## Target strain normal to the plane of BN (wurtzite) via control of biaxial strain in the (0001) plane

The question is at which biaxial strain in the (0001) plane the strain normal to the plane of BN (wurtzite) equals -0.264 %, to within 0.030 %. It is answered by PBE calculations carried out in GPAW. Runs are available only at the following settings: -2.4, -1.2, +1.2 and +2.4 %.

The initial calculation at +1.2 % yields -0.138 %. The current result is too high. It is known that a crystal that is stretched in a plane usually gets thinner across it. Accordingly, +2.4 % is chosen next. Result: -0.272 %. This meets the target within the tolerance, which concludes the search.